Matching a chosen maximum zone-centre phonon frequency without LO shift within a set of crystals of the WC type

This search goes through 12 crystals of the WC type looking for a maximum zone-centre phonon frequency without LO shift of 154.99 cm⁻¹ within 10.00 cm⁻¹. The maximum zone-centre phonon frequency without LO shift of each candidate comes from a separate PBEsol calculation in SIESTA.

Earlier calculations give the volume per atom of all candidates, collected in the following table.

```
candidate  volume per atom (Å³)
LiPd                     13.474
MoP                      14.216
WSi                      14.763
CdPb                     26.306
CoAg                     13.843
MgZn                     17.437
TiS                      14.447
InPd                     18.037
HfS                      16.691
AgSn                     21.506
PtMo                     15.024
AlCu                     13.149
```

For crystals of the WC type, earlier calculations suggest that as volume per atom rises, maximum zone-centre phonon frequency without LO shift tends to fall. The choice of the next candidate follows this trend. To begin, we calculate InPd and obtain 197.57 cm⁻¹. Above target. Going to a larger volume per atom, we calculate AgSn (21.506 Å³) and get 150.92 cm⁻¹. That matches 154.99 cm⁻¹ within the tolerance, so this crystal is the one, found after two runs.